Which of 12 crystals of three elements has a band gap of 1.767 eV, within 0.100 eV? The band gap is calculated with HSE06@PBE in GPAW, one candidate at a time. The crystal structures used here had been relaxed beforehand with PBEsol.

The table below lists the candidates with their mean atomic mass, which is already known.

```json
[
  {"candidate": "Au8SO3 (P-42m)", "mean atomic mass (u)": 138},
  {"candidate": "RbSnCl3 (P2_1/m)", "mean atomic mass (u)": 62},
  {"candidate": "Al5InAs6 (P31m)", "mean atomic mass (u)": 58},
  {"candidate": "LuBO3 (R-3c)", "mean atomic mass (u)": 47},
  {"candidate": "B4P3N (P6_3mc)", "mean atomic mass (u)": 19},
  {"candidate": "NbNO (C2/m)", "mean atomic mass (u)": 41},
  {"candidate": "Ga2AsCl (Pmn2_1)", "mean atomic mass (u)": 62},
  {"candidate": "Si2GeSn (P2_1/m)", "mean atomic mass (u)": 62},
  {"candidate": "Na3I2Br (P4/mmm)", "mean atomic mass (u)": 67},
  {"candidate": "Pb5TeS4 (I4/m)", "mean atomic mass (u)": 129},
  {"candidate": "CaMg2P2 (P-3m1)", "mean atomic mass (u)": 30},
  {"candidate": "Pb3Se2S (I4/mmm)", "mean atomic mass (u)": 135}
]
```

For crystals of three elements, earlier results suggest that the band gap tends to be smaller when the mean atomic mass is higher. We let this guide the search.

A calculation for RbSnCl3 comes first and yields 3.531 eV.

Since the value is too high, we look for a higher mean atomic mass. Pb5TeS4, at 129 u, gives 0.547 eV.

Too low. We therefore choose Na3I2Br, whose mean atomic mass is lower (67 u), and find 2.972 eV.

At this point the search stops without a match. From the results so far and the rule that guided the search, the crystal we want should have a mean atomic mass between 67 u and 129 u, yet none of the untried candidates falls in that range. The closest result came from Na3I2Br, with 2.972 eV.